Which biaxial strain in the (100) plane brings the mean nearest-neighbour distance of GaInSbP (Pmm2) to 2.5253 Å within 0.0020 Å? Runs with vdW-DF-cx in SIESTA answer this. The search is limited to -2.4, -1.2, 0, +1.2 and +2.4 %. Runs at other settings are not possible.

We start at 0 %. The result is 2.5474 Å.

The current value is too high, and stretching a crystal usually moves its atoms apart. We therefore try -2.4 % and get 2.5259 Å.

The target is met at -2.4 %, with 2.5259 Å, after two runs.